Among 10 crystals of space group Cm, which one has a bulk modulus of 51 GPa? The tolerance is 1 GPa. Candidates are calculated one after another with Stillinger-Weber in LAMMPS 22 Jul 2025.

Earlier calculations provide one volume per atom per candidate. The table lists these values.

```
candidate      volume per atom (Å³)
Cd7Te5SeS                     31.61
Zn3Hg5Se4S4                   24.47
ZnHg3Se4                      26.70
Cd3HgTe2S2                    29.12
ZnHgSe2                       25.31
Cd3Hg3SeS5                    25.45
Cd3Hg2Te4S                    31.83
Cd3Hg3Te3Se2S                 30.30
Zn3Cd2Se2S3                   22.99
Zn4Cd2Te2SeS3                 24.65
```

Within crystals of space group Cm, the volumes per atom and bulk moduli from earlier results mostly move in opposite directions. A larger volume per atom thus points to a lower bulk modulus. This guides which candidate is tried next.

1. Candidate one is Cd3Hg3SeS5. Its calculated bulk modulus is 62 GPa.
2. The target is lower than this result. A candidate with a larger volume per atom is therefore chosen. Cd3HgTe2S2, at 29.12 Å³, gives 51 GPa.

This is the crystal that was looked for. No further candidates need to be checked.